This section looks for the share of Si replaced by Al that gives Si2GeC (Pmn2_1) a lattice parameter c of 5.0517 Å, within 0.0100 Å. All runs use CHGNet 0.3.0 in the chgnet package. Calculations are available only at 0, 6.25, 12.5 and 25 %.

At 12.5 %, the first run gives 5.0174 Å. The result is too low. A single run cannot show the direction. The next run is at 0 %, and it gives 4.9847 Å. The last two runs define a straight line. It meets the target at about 25.6 %. The next run is at 25 %, the nearest available setting, and gives 5.0806 Å. The search ends without a match. The results for the adjacent settings 12.5 % and 25 % bracket the target of 5.0517 Å. Both miss the tolerance. The nearer result is 5.0806 Å, from 25 %. A straight line between them crosses the target at about 19.3 %.

All runs are collected in the following table. They appear in the order in which they were carried out.

```
share replaced (%)   c (Å)
12.5                5.0174
0                   4.9847
25                  5.0806
```